We looked for a crystal among 8 films that contain titanium whose ionisation energy is 5.392 eV, with a tolerance of 0.100 eV. Each candidate was calculated in turn with HSEsol in the unnamed code. We did not relax the structures in this step. They had already been relaxed with PBEsol. The table below lists the band gap of each candidate, taken from earlier calculations.

| candidate | crystal structure | film | band gap (eV) |
|---|---|---|---|
| Ti3S2O4(001) | – | 7 Å, S at the surface | 2.0 |
| TiPtSi(010) | Pnma | 3.8 Å | 0.2 |
| Hf2Ti2SeO7(100) | – | 12 Å, Se at the surface | 2.3 |
| Ti3Se2O4(001) | – | 7 Å, Se at the surface | 1.4 |
| HfTiO4(100) | – | 12 Å, O at the surface | 5.2 |
| Hf2Ti2TeO7(100) | – | 12 Å, Te at the surface | 1.2 |
| ZrTiPb2O6(010) | Amm2 | 16.0 Å | 3.4 |
| TiO2(100) | P2_1/c | 14.1 Å | 3.7 |

Previous results for films that contain titanium suggest that the band gap and the ionisation energy tend to rise together: a larger band gap mostly means a higher ionisation energy. We let this guide our choice.

1. We started with TiPtSi(010), which gives 4.577 eV.
2. Since this is too low, the next candidate should have a larger band gap. We chose Hf2Ti2TeO7(100) (1.2 eV) and got 5.443 eV.

Since this is within the tolerance of the target, we can stop here.